# Selecting from crystals that contain silicon by minimum direct gap

We search 14 crystals that contain silicon for one with a minimum direct gap of 6.788 eV (to within 0.200 eV), calculating candidates one by one with MS2 in GPAW 26.7.0. The crystal structures were relaxed beforehand with PBE. The candidates and their known mean atomic mass are as follows.

```
candidate,structure,mean atomic mass (u)
TiSiO4,Cmmm,23.32
SiO2,P3_221,20.03
Si5Ge6Sn,P3m1,57.91
SiO2,P4_12_12,20.03
Si2Ge,C2/m,42.93
K2HgSiSe4,I-4,77.84
Si3N4,Fd-3m,20.04
SiGe,R-3m,50.36
SiGe,zinc blende,50.36
SiGe,P-3m1,50.36
Si5SnC6,Cm,27.60
SiCO4,C2,17.35
Si3SnO8,Immm,27.58
K2CdSiSe4,I-4,66.82
```

Earlier results for crystals that contain silicon show that those with a higher mean atomic mass mostly have a smaller minimum direct gap, which guides our choice among them. We start with SiO2 (P4_12_12), which gives 5.931 eV. The value is too low, and SiCO4, having a lower mean atomic mass of 17.35 u, is therefore examined. It gives 6.725 eV. The search ends here, since this crystal is the one that matches 6.788 eV.